### Adjusting strain along [11-20] under uniaxial stress to obtain a given transverse strain for Hf2Mo2CN3 (P-6m2)

The aim is to find, by calculation with PBEsol in VASP, the strain along [11-20] under uniaxial stress for which the transverse strain of Hf2Mo2CN3 (P-6m2) equals -0.468 % within 0.070 %. Calculations are available at -3, -1.5, +1.5 and +3 % and at no other settings.

The first run, at -3 %, gives 0.699 %.

The value so far is too high. Since a crystal that is stretched in one direction usually shrinks across it, the next setting is +1.5 %, which gives -0.337 %.

Moving the same way as before, but further, the next run at +3 % gives -0.677 %.

Between +1.5 % and +3 %, two adjacent settings, the target of -0.468 % is passed, but both results miss it by more than the tolerance. Of these, +1.5 % comes nearest, at -0.337 %. Linear interpolation places the target at about +2.1 %.